The bulk modulus of ZrSe2 (CdI2 type) was to be brought to 35.46 GPa, within 0.20 GPa, by choosing the share of Zr replaced by Pt. Each run used PBE+D3(BJ) in the unnamed code. Runs were possible only at 0, 25, 50, 75 and 100 %.

A first calculation at 100 % returned 69.77 GPa. Since the opening run sat at the edge of the available settings and came out too high, only one direction was left to search. 75 % followed and returned 46.66 GPa. Since the last step had not gone far enough, the search continued to 50 %, which gave 38.82 GPa. The result moved toward the target but fell short. A run further on, at 25 %, gave 35.86 GPa. The direction was right, the step too small. The next run, at 0 %, gave 35.32 GPa. This was within the tolerance, and the search for 35.46 GPa ended after five runs.

For reference, each run is listed below in order of execution.

```
share replaced (%)  bulk modulus (GPa)
100                              69.77
75                               46.66
50                               38.82
25                               35.86
0                                35.32
```